The question was at which strain along [001] under uniaxial stress the mean nearest-neighbour distance of NiRu3 (Cmc2_1) reaches 2.6173 Å, within 0.0003 Å. I answered it with PBE calculations in the unnamed code. Keep in mind that the calculations can only be done at -3, -2, -1 and 0 %.

Starting at 0 %, the calculation gave 2.6180 Å. With the current value too high, and given that stretching a crystal usually moves its atoms apart, the sensible next step was -1 %. It produced 2.6163 Å. Neither of the adjacent settings -1 % and 0 % gets within the tolerance, although 2.6173 Å lies between what they give. The best of them is 0 %, with 2.6180 Å. By linear interpolation the target would be reached at about -0.4 %, which is not one of the available settings.